Among 11 films with (010) faces, we search for one with an electron affinity of 4.30 eV within 0.10 eV, calculating each candidate separately with PBEsol in GPAW 26.7.0.

Before starting, we collect the band gap of each candidate from earlier calculations in a table.

```
candidate        crystal structure                              film  band gap (eV)
Si2Ge3Sn(010)                   Cm                   6.1 Å, H-capped          1.342
Al2O3(010)                    Pbcn                             9.6 Å          2.541
NaLiAl2Se4(010)             C222_1                             9.6 Å          1.124
AgBi2S3Cl(010)              P2_1/m                             6.0 Å          0.969
NaHO(010)                   P2_1/m                            10.1 Å          2.660
Si3GeH(010)                      –  13 Å, H-capped, H at the surface          0.502
BaSnS2(010)                 P2_1/c                            18.1 Å          1.676
SrCa3O4(010)                  C2/m                             5.2 Å          1.406
TaNbO5(010)                 P2_1/m                             7.7 Å          2.384
Al4GaSb5(010)                 Imm2                            10.9 Å          0.447
In6AsP5(010)                    Cm                             6.3 Å          0.423
```

Among films with (010) faces, earlier results show that the electron affinity is mostly smaller where the band gap is larger. This rule guides the search.

For In6AsP5(010), the first candidate, the result is 4.69 eV. Too high, then. Next is Si3GeH(010), whose band gap of 0.502 eV is larger, and it yields 3.90 eV. Too low, then. Next is Al4GaSb5(010), whose band gap of 0.447 eV is smaller, and it yields 4.34 eV. Since this crystal meets the target, the search is complete after three runs.